Selecting among crystals that contain hafnium by mean nearest-neighbour distance

Among 10 crystals that contain hafnium, we want the one whose mean nearest-neighbour distance lies within 0.03 Å of 2.12 Å. We calculate the mean nearest-neighbour distance for one candidate at a time with PBEsol, using VASP 6.6.1.

For each candidate the mean atomic mass is known in advance. The values are as follows.

<table>
<tr><th>candidate</th><th>mean atomic mass (u)</th></tr>
<tr><td>HfTi2MoO8 (Cmmm)</td><td>42</td></tr>
<tr><td>HfTaSi4 (Amm2)</td><td>79</td></tr>
<tr><td>Mg2HfSnO6 (R3)</td><td>44</td></tr>
<tr><td>Hf2TiC3 (P2/m)</td><td>73</td></tr>
<tr><td>CaMgHfGe2 (Cmmm)</td><td>78</td></tr>
<tr><td>HfV2O7 (Pa-3)</td><td>39</td></tr>
<tr><td>Li4Hf2TaV (Pmm2)</td><td>77</td></tr>
<tr><td>Hf5TiCr2N8 (I4/mmm)</td><td>72</td></tr>
<tr><td>Zr2HfTaMo2 (Imm2)</td><td>122</td></tr>
<tr><td>HfNb3O8 (C2/m)</td><td>49</td></tr>
</table>

Earlier results for crystals that contain hafnium show that those with a higher mean atomic mass mostly have a larger mean nearest-neighbour distance. We use this to guide the choice of the next candidate. Starting with CaMgHfGe2, we obtain 2.71 Å. Too high. We move to a crystal with a lower mean atomic mass, namely HfV2O7 (39 u), which gives 1.73 Å. According to a straight line through the two most recent results, the target corresponds to a mean atomic mass of about 55 u. The candidate closest to this value is HfNb3O8, with 49 u, and it produces 2.03 Å. The result falls short, so we pick Hf5TiCr2N8, with a higher mean atomic mass of 72 u. Its result is 2.14 Å. This crystal meets the target of 2.12 Å within the tolerance, so it is the one we were looking for, found after four runs.